The task is to tune the share of Se replaced by S for ZnSe (zinc blende) until its band gap is 1.229 eV, give or take 0.040 eV. Each run is a PBEsol calculation in VASP 6.6.1. Only 0, 25, 50, 75 and 100 % can be used as settings.

We start at 50 %. The result is 1.547 eV. That is above the target. A single run cannot tell the direction, so we also try 0 %. It gives 1.233 eV. This meets the target of 1.229 eV. The search took two runs.